# Finding the biaxial strain in its plane at which Zr4Se7S (single layer) reaches a set minimum direct gap

The minimum direct gap of Zr4Se7S (single layer) should reach 1.12 eV within 0.03 eV. The biaxial strain in its plane is varied to find the point. Method: r2SCAN, program: the unnamed code. The choice is limited to -1.5, 0, +1.5 and +3 %. Runs at other settings are not possible.

At 0 %, the first calculation gives 0.96 eV. Below target. With one point the trend is unknown, so +3 % is tried next. Result: 1.28 eV. The last two points on a straight line give about +1.5 % for the target. The run goes to +1.5 %, the nearest option, and gives 1.13 eV. This is within the tolerance. The search ends here.